This search uses LDA in VASP to find the strain along [0001] under uniaxial stress at which Fe3Co2Pd2 (R3m) reaches a mean nearest-neighbour distance of 2.418 Å within 0.002 Å. Only a fixed set of settings is available for the runs, namely -3.6, -2.4, -1.2 and 0 %.

The first run, at 0 %, gives 2.454 Å. The result so far is too high. Since stretching a crystal usually moves its atoms apart, the next setting should lie on the side that corrects this, so we ran −2.4 %, which gave 2.433 Å. A straight line through the last two runs reaches the target at about −4.1 %. The nearest available setting is −3.6 %, which gives 2.418 Å. This meets the target within the tolerance, and the search stops here. All together, three runs were made.